**Choosing the share of P replaced by As for a target formation energy in Fe2P (P-62m)**

This section looks for the share of P replaced by As that brings the formation energy of Fe2P (P-62m) to -0.090 eV/atom within 0.030 eV/atom. Each run is a PET-OMat-S calculation in UPET. Calculations are limited to this set: 0, 33.3, 66.7 and 100 %.

At 33.3 %, our first calculation gives -0.342 eV/atom. The value is below the target, but from a single run we cannot tell the direction. A second run at 0 % gives -0.479 eV/atom. Drawing a straight line through the last two results, the target lies near 95 %. The nearest available setting, 100 %, gives -0.043 eV/atom. The runs at 33.3 % and 100 % bracket the target. We go to 66.7 %, between them, and get -0.175 eV/atom. Between 66.7 % and 100 % there is no further setting to try, and neither of them lands within the tolerance of the target. Of the two, 100 % comes closest with -0.043 eV/atom. If we draw a straight line between the results, -0.090 eV/atom is reached at about 88 %.